For ZnSnO2 (P2_1/m), the pressure is varied until the volume per atom reaches 13.7 Å³ within 0.2 Å³, with each run calculated by LDA in CP2K 2026.2. At settings other than 0, 5, 10 and 15 GPa, no runs could be done.

We start at 0 GPa, which gives 14.4 Å³.

Up to this point the value was too high. It is known that pressure lowers the volume per atom, so the search moved to 10 GPa and obtained 12.7 Å³.

A linear estimate based on the last two runs points to about 4.1 GPa. We therefore run at 5 GPa, the closest available setting, and obtain 13.3 Å³.

The neighbouring settings 0 GPa and 5 GPa gave results on either side of 13.7 Å³, but neither came within the tolerance. The closer of the two was 5 GPa, with 13.3 Å³. A straight line between the two results reaches 13.7 Å³ at about 3.2 GPa.